# Tuning the in-plane stress of CsFeS2 (Immm) by biaxial strain in the (001) plane

The aim was to find the biaxial strain in the (001) plane at which the in-plane stress of CsFeS2 (Immm) came to -1.2 GPa, within 0.1 GPa. The runs used SevenNet-0 in SevenNet. Only a fixed set of settings was available for the simulations: -3, -1.5, +1.5 and +3 %.

Starting at +3 %, the calculation returned 0.9 GPa. The value so far was too high. Since more stretching needs more tensile stress, the next run used -1.5 %, which gave -0.6 GPa. A linear estimate from the last two runs put the target near -3.3 %, so the run was made at -3 %, the closest setting available. It gave -1.2 GPa. With that, the target of -1.2 GPa was met, and the search stopped.

The following table gathers the runs described so far, from first to last.

| strain (%) | in-plane stress (GPa) |
|---|---|
| 3 | 0.9 |
| -1.5 | -0.6 |
| -3 | -1.2 |